BaSr2Sn3O9 (P4/mmm): setting the volume per atom with the strain along [110] under uniaxial stress

At what strain along [110] under uniaxial stress does the volume per atom of BaSr2Sn3O9 (P4/mmm) come to 13.701 Å³, within 0.008 Å³? Calculations with PET-OMAD-S in UPET answer this. The available settings are limited to 0, +0.8, +1.6 and +2.4 %.

At +2.4 %, the first calculation yields 13.759 Å³. Our current value is too high, and stretching a crystal usually gives it more volume. The search therefore moves to +0.8 %, which gives 13.647 Å³. From a straight line through the previous two runs, the estimate is about +1.57 %. The next run is at +1.6 %, as near to it as we can get, giving 13.703 Å³. The result falls within the tolerance, so the search is finished after three runs.

The table below lists all the runs described above, in the order in which they were made.

```
strain (%)  volume per atom (Å³)
2.4                       13.759
0.8                       13.647
1.6                       13.703
```